### Finding the pressure at which MgAl2C2 (P-3m1) reaches a wanted width of the top valence band

Using the unnamed code with PBE, we search for the pressure at which the width of the top valence band of MgAl2C2 (P-3m1) equals 3.20 eV, allowing 0.08 eV. Runs can be performed at -2, -1, 0, 3, 7, 15, 30 and 100 GPa, but not at any intermediate setting.

The first calculation, at 0 GPa, yields 2.58 eV. The value is below the target. A second run at -1 GPa is needed to find the direction, and gives 2.56 eV. Drawing a straight line through the latest two points puts the target near 31.0 GPa. At 30 GPa, the closest setting, the result is 3.15 eV. This is within the tolerance, so the search ends here after three runs.